Finding a crystal with a chosen density of states near the Fermi level among crystals that contain niobium

We search 11 crystals that contain niobium for a density of states near the Fermi level of 1.01 states/eV per atom, within 0.04 states/eV per atom. Each candidate needs its own calculation. These use r2SCAN in GPAW.

We start from known values. The table shows the volume per atom of each candidate, taken from earlier calculations.

```
candidate,volume per atom (Å³)
TaNbN2 (Cm),10.814
HfTa2NbMo4 (P4/mmm),17.023
Ba2TiNbO6 (P4/mmm),13.348
TiTa2NbC4 (P2/m),10.934
NbWSi2 (R-3m),16.302
TaNbSiC (R3m),14.107
Nb6AlGa (Pm-3),17.280
Nb6GaPt (Pm-3),17.262
Nb2AlCu (Pmmm),15.795
NbW (P4/nmm),16.874
Nb3MoN4 (Pmm2),10.621
```

We know something about crystals that contain niobium from earlier results. Their volume per atom and density of states near the Fermi level mostly rise together. So a candidate with a larger volume per atom likely has a higher density of states near the Fermi level.

Ba2TiNbO6 is calculated first. Its density of states near the Fermi level is 0.23 states/eV per atom. The last result is too low. We therefore try Nb6GaPt, whose volume per atom of 17.262 Å³ is larger. This gives 1.42 states/eV per atom. A linear estimate from the last two results points to a volume per atom near 15.913 Å³. The closest remaining candidate is Nb2AlCu (15.795 Å³). The result is 0.58 states/eV per atom. A straight line through the last two results puts the target at a volume per atom of about 16.546 Å³. Of the remaining candidates, NbWSi2 comes nearest, with 16.302 Å³. It gives 0.70 states/eV per atom. This is too low. So we pick a crystal with a larger volume per atom: HfTa2NbMo4, with 17.023 Å³. It gives 0.96 states/eV per atom. The search ends here without a match. Based on the results so far and the rule that guided the search, the wanted crystal should have a volume per atom between 17.023 Å³ and 17.262 Å³. None of the untried candidates has a volume per atom in that range. The closest result was that of HfTa2NbMo4, with 0.96 states/eV per atom. The search took five runs in total.